The volume per atom of Ti (hcp) depends on the biaxial strain in the (0001) plane. The aim is a value of 16.27 Å³, within 0.02 Å³. The runs use PBEsol in the unnamed plane-wave code. Calculations are available only at -2.4, -1.6, -0.8 and 0 %.

Run 1 is at 0 % and gives 16.72 Å³. A result that is too high calls for a change of setting. The change is chosen because stretching a crystal usually gives it more volume. -1.6 % is taken next. It yields 16.42 Å³. The straight line through the last two points gives -2.40 %. The nearest possible setting is -2.4 %. There the value is 16.28 Å³. The target of 16.27 Å³ is reached within the tolerance. The search ends after three runs.